This search asks at which biaxial strain in the (001) plane Ti3PtSi4 (Pm) reaches a volume per atom of 14.369 Å³, within 0.020 Å³. VASP with PBEsol supplies the values. The available runs use -1.5, 0, +1.5 and +3 %, and nothing lies in between.

A first run at 0 % returns 14.473 Å³.

At this point the value is too high. The next run uses -1.5 %, because stretching a crystal usually gives it more volume, and it gives 14.366 Å³.

With this value inside the tolerance, no further run is needed.